## Co2NiRuSi8 (Pmmm): finding the biaxial strain in the (001) plane that gives the wanted volume per atom

We want the volume per atom of Co2NiRuSi8 (Pmmm) to be 13.338 Å³, give or take 0.010 Å³. The setting we change is the biaxial strain in the (001) plane. Each run is an r2SCAN calculation in VASP. Pick from -0.75, 0, +0.75 and +1.5 %. Those are the only settings we can run.

Our first setting is 0 %. It gives 13.174 Å³. The last value was too low. Since stretching a crystal usually gives it more volume, the right move is toward +1.5 %. The result there is 13.343 Å³. That is within the tolerance, so the search stops here. For exactly 13.338 Å³, we would need about +1.456 %, by interpolation between the runs.